## Finding a crystal with a given band gap among crystals that contain tin

Using LDA in VASP 6.6.1, we look for a crystal with a band gap of 1.58 eV, within 0.10 eV, among 15 crystals that contain tin. The candidates are calculated one by one.

Before starting, here is the mean atomic mass of every candidate:

```
candidate      structure  mean atomic mass (u)
RbKSn2O3            R-3m                    59
Ba6ZrSnO2         P4/mmm                   107
GeSnS2            P4/mmm                    64
Zn4CdSnO6             R3                    49
Si3Ge2Sn3PbC3         Cm                    69
Ba4Zr3SnO12        Im-3m                    57
BaSnS2            P2_1/c                    80
NaSnP             P6_3mc                    58
NiSnSb2              R3m                   105
ZrTiSn2O6           P4mm                    47
CaHf2SnO6           Amm2                    61
SiGeSnPb            Pmm2                   107
Ge9Sn                R3m                    77
V6SnPb              Pm-3                    79
K2SnCl6            Fm-3m                    46
```

Earlier results for crystals that contain tin show that those with a higher mean atomic mass mostly have a smaller band gap. We use this to guide the choice.

1. For SiGeSnPb, our first candidate, the calculation gives 0.00 eV.
2. We need a higher result, which points to a lower mean atomic mass. BaSnS2, with 80 u, gives 1.60 eV.

That meets the target of 1.58 eV within the tolerance, so this is the crystal we wanted.